The task is to find the biaxial strain in the (0001) plane at which GeC (R-3m) has an in-plane stress of -5.6 GPa, to within 1.0 GPa. Calculations with PBEsol, run in GPAW, are used for this. Only the settings -2.4, -1.2, +1.2 and +2.4 % can be computed.

The search starts at -2.4 %. The result there is -12.1 GPa. So far the value is too low. It is known that more stretching needs more tensile stress. The search therefore moves to +1.2 %, with the result 5.1 GPa. From a linear estimate based on the last two runs, the target should be reached at roughly -1.0 %. The nearest available setting is -1.2 %, so the next run is made there. It gives -5.8 GPa. Since this value is within the tolerance, no further run is needed. In total, the search took three runs.